The aim was to find the share of Ga replaced by In for which the transverse speed of sound of AlGa4As4P (Imm2) equals 2.419 km/s within 0.020 km/s. All runs used PET-OMat-S in UPET. Calculations are available only at the following settings: 25, 50, 75 and 100 %.

An initial calculation at 25 % yields 2.770 km/s.

Since the initial calculation was performed at the extreme setting and already exceeded the target, the search could continue in one direction only. The setting 50 % was examined next and yielded 2.632 km/s.

Drawing a straight line through the two most recent runs gives an estimate of about 89 %. The nearest setting available is 100 %, which yields 2.418 km/s.

With the target of 2.419 km/s reproduced within the tolerance, the search is complete.